### Setting the mean nearest-neighbour distance of Si3Ge2Sn (P3m1) by biaxial strain in the (0001) plane

The task is to determine the biaxial strain in the (0001) plane that brings the mean nearest-neighbour distance of Si3Ge2Sn (P3m1) to 2.396 Å within 0.001 Å. All runs use LDA in CP2K. The set of permitted settings is 0, +1.2, +2.4 and +3.6 %. Runs outside this set are not possible.

A first calculation at +1.2 % returns 2.404 Å.

The current value is too high. Since stretching a crystal usually moves its atoms apart, the next run uses 0 %. It gives 2.396 Å. The run at 0 % gives 2.396 Å, which meets the target of 2.396 Å. Total: two runs.